## Finding the strain along [0001] under uniaxial stress that gives Fe2SnPbO6 (R3) the wanted density

We want to find the strain along [0001] under uniaxial stress at which Fe2SnPbO6 (R3) has a density of 7.502 g/cm³, give or take 0.005 g/cm³. To find it, we run PBEsol in VASP. We can only run the calculation at a fixed set of settings, namely -2.4, -1.6, -0.8 and 0 %.

We start at −1.6 % and get 7.569 g/cm³. The current value is too high. It is known that stretching a crystal usually lowers its density. Following that, the next setting is 0 %, with a result of 7.504 g/cm³. This result is within the tolerance, which ends the search.